**Si2Ge (I-4m2): the strain along [001] under uniaxial stress for a given uniaxial stress**

Wanted is the strain along [001] under uniaxial stress at which the uniaxial stress of Si2Ge (I-4m2) comes to -0.924 GPa, give or take 0.200 GPa. The answer comes from calculations with PBE in VASP 6.6.1. The available settings are limited to -2, -1, +1 and +2 %.

The search begins at +2 %, which gives 2.345 GPa.

So far the value is too high. It is known that more stretching needs more tensile stress. This points to +1 % as the next setting. The result is 1.194 GPa.

The linear estimate from the last two runs is about -0.8 %. The next run uses the nearest available setting, -1 %, and gives -1.037 GPa.

This meets the target of -0.924 GPa. The search took three runs.